This search asks which thickness of a hydrogen-capped film with (110) faces gives Ge (diamond) a minimum direct gap of 1.141 eV, to within 0.050 eV. Each step is a PBEsol calculation in GPAW. Only the settings 4, 6, 8 and 10.1 Å are available for calculation.

The first run, at 4 Å, gives 2.059 eV.

The search starts at an extreme setting, and the value there is too high. That leaves only one direction to go. Setting 6 Å comes next and yields 1.448 eV.

Still short of the target, we push on to 8 Å, which returns 1.163 eV.

That is within the tolerance, so the search stops here.